### Screening of crystals that contain gallium for formation energy

Calculations with PBE in VASP 6.6.1 are used to search 11 crystals that contain gallium for a formation energy of −1.6781 eV/atom, within 0.0600 eV/atom. One candidate is calculated at a time.

The candidates and their mean nearest-neighbour distance, as obtained in earlier calculations, are listed in the table below.

| candidate | structure | mean nearest-neighbour distance (Å) |
|---|---|---|
| CaLaGaO4 | I4mm | 2.0935 |
| AlGa3Sb3P | P3m1 | 2.5749 |
| Al2Ga2PN3 | Cm | 1.9888 |
| AlGaCu2O4 | C2/m | 1.9000 |
| Sc3GaIn2N6 | R3 | 2.0657 |
| GaInN2 | P3m1 | 2.0175 |
| GaAlAs2 | C2 | 2.4828 |
| Al3GaAs2N2 | Fmm2 | 2.1075 |
| Al6GaBSb8 | P-42m | 2.5819 |
| AlGa2In2Sb5 | Cm | 2.7250 |
| GaIn5Sb5P | Cm | 2.7196 |

Earlier results for crystals that contain gallium show that those with a larger mean nearest-neighbour distance mostly have a higher formation energy. This guides the choice of the next candidate.

1. The search begins with Sc3GaIn2N6. Its formation energy is calculated as −0.8562 eV/atom.
2. The result lies above the target, so AlGaCu2O4 is taken next because of its smaller mean nearest-neighbour distance of 1.9000 Å. It gives −1.6914 eV/atom.

This is the crystal in question, and no further candidates are examined.